For SiO2 (P4_12_12), the pressure that gives a maximum zone-centre phonon frequency without LO shift of 1145.6 cm⁻¹, within 3.0 cm⁻¹, is sought with PBEsol calculations in VASP 6.6.1. Only the settings 0, 1.5, 3 and 6 GPa are available for runs.

The first run, at 1.5 GPa, gives 1159.1 cm⁻¹. One run cannot tell which way lowers the value. A run at 0 GPa gives 1184.5 cm⁻¹. The last two runs, joined by a straight line, point to about 2.3 GPa. 3 GPa is the closest available and gives 1144.9 cm⁻¹. That is close enough to 1145.6 cm⁻¹, within tolerance, so no further run is made.